At what share of Ca replaced by Ag does the lattice parameter a of Ca (fcc) come to 4.093 Å, give or take 0.070 Å? This search answers the question with PBEsol calculations run in VASP. Runs are available at 0, 25, 75 and 100 % and at no other settings.

Starting at 25 %, we get a result of 4.963 Å. The value lies above the target. One point does not show the direction of change, so we try 75 % next and get 4.293 Å.

A straight line through the last two runs reaches the target at about 90 %. The nearest available setting is 100 %, which gives 4.054 Å. The result is close enough to the target of 4.093 Å, and no further runs are needed.

Below is a summary of all runs described in this section, in the order in which they were carried out.

| share replaced (%) | a (Å) |
|---|---|
| 25 | 4.963 |
| 75 | 4.293 |
| 100 | 4.054 |